We look for the biaxial strain in the (0001) plane that brings the band gap of ScAlGa2N4 (P3m1) to 2.110 eV, to within 0.020 eV, calculating with PBE in VASP. Only the settings 0, +1.2, +2.4 and +3.6 % were available for the calculations.

We start at 0 %, which gives 2.354 eV.

Because the starting setting was already at the edge of the range, a result that is too high leaves the search with only one direction to move in. Trying +2.4 % next gives 2.115 eV. With this result inside the tolerance, we can stop the search.